Runs with PBEsol in GPAW are used to find the pressure at which the isotopically pure lattice thermal conductivity at 300 K of AlN (wurtzite) equals 364 W/(m K) within 7 W/(m K). Calculations are available only at the following settings: 0, 5, 10 and 20 GPa.

The search begins at 0 GPa, with a result of 314 W/(m K).
Starting at an extreme setting gave a value below the target. The remaining candidates therefore all lie on one side, and 10 GPa is tried next. The result is 399 W/(m K).
A straight line through the last two runs reaches the target at about 5.9 GPa. The nearest available setting is 5 GPa, which gives 360 W/(m K).
Here the result meets the tolerance, and the search ends.